## Which of the crystals that contain bismuth reaches the wanted Young's modulus

Among 12 crystals that contain bismuth, one with a Young's modulus of 119.4 GPa (tolerance 6.0 GPa) is wanted. Candidates are calculated singly with LDA in VASP.

Earlier calculations give the following values of formation energy for the candidates.

| candidate | structure | formation energy (eV/atom) |
|---|---|---|
| ScAlBi2O6 | R3 | -2.62 |
| LiHf2BiO6 | Fm-3m | -2.83 |
| BiSb | R3m | -0.01 |
| HfRhBi | half-Heusler | -0.67 |
| Ba6Na2BiSbO12 | R-3 | -2.52 |
| K2SnBiAsS6 | P3 | -0.72 |
| LaScAlBiO6 | R3 | -3.22 |
| NaBiF4 | R-3m | -2.71 |
| Bi2SeO2 | I4/mmm | -1.22 |
| Al2BiAs | P3m1 | -0.13 |
| Ba2AgAuBi2 | P-6m2 | -0.75 |
| Li2NbBiO6 | R3 | -2.17 |

In earlier results for crystals that contain bismuth, the Young's modulus is mostly lower where the formation energy is higher. The search relies on this within these crystals.

We start with LiHf2BiO6. Its Young's modulus comes out as 226.1 GPa. Since the value is too high, we choose Ba2AgAuBi2, whose formation energy is higher at -0.75 eV/atom. The result is 66.4 GPa. A linear estimate from the last two results points to a formation energy near -1.44 eV/atom. The closest remaining candidate is Bi2SeO2, at -1.22 eV/atom, with a result of 101.6 GPa. That is too low, so a crystal with a lower formation energy comes next: Li2NbBiO6, with a formation energy of -2.17 eV/atom. It gives 87.3 GPa. Li2NbBiO6 goes against the rule of thumb: its result is further from the target, so other factors besides the formation energy matter. Since the value is too low, we choose ScAlBi2O6, whose formation energy is lower at -2.62 eV/atom. The result is 176.4 GPa. From a linear estimate, the target lies at a formation energy of about -2.33 eV/atom. Among the candidates left, Ba6Na2BiSbO12 is closest with -2.52 eV/atom, giving 115.8 GPa. The search therefore ends here, with this crystal as the one sought.